### Selecting from crystals of space group P31m by band gap

We search 11 crystals of space group P31m for a band gap of 2.3 eV. The tolerance is 0.1 eV. Candidates are calculated one after the other with PBEsol in VASP 6.6.1.

We already know the mean atomic mass of all candidates. The table shows it.

```json
[
  {"candidate": "Zn3Be3TeSe3S2", "mean atomic mass (u)": 54},
  {"candidate": "Al2Ga3SbAs3N3", "mean atomic mass (u)": 54},
  {"candidate": "Fe2Co3Ni3Pd", "mean atomic mass (u)": 63},
  {"candidate": "Ga5InN6", "mean atomic mass (u)": 46},
  {"candidate": "Mg5CdTe6", "mean atomic mass (u)": 83},
  {"candidate": "Mg3Zn2CdSe6", "mean atomic mass (u)": 66},
  {"candidate": "Al6Sb5As", "mean atomic mass (u)": 70},
  {"candidate": "Zn6Te5O", "mean atomic mass (u)": 87},
  {"candidate": "Zn3Hg3TeSe5", "mean atomic mass (u)": 110},
  {"candidate": "TiOsSb", "mean atomic mass (u)": 120},
  {"candidate": "AlIn2Si3C3N3", "mean atomic mass (u)": 35}
]
```

For crystals of space group P31m, mean atomic mass and band gap mostly move in opposite directions in earlier results. A higher mean atomic mass therefore suggests a smaller band gap.

The first candidate is Zn6Te5O. Its band gap comes out at 0.0 eV.

Since this is too low, a crystal with a lower mean atomic mass is taken next: AlIn2Si3C3N3, with a mean atomic mass of 35 u, which gives 2.3 eV.

AlIn2Si3C3N3 yields 2.3 eV, which meets the target. The search ends here.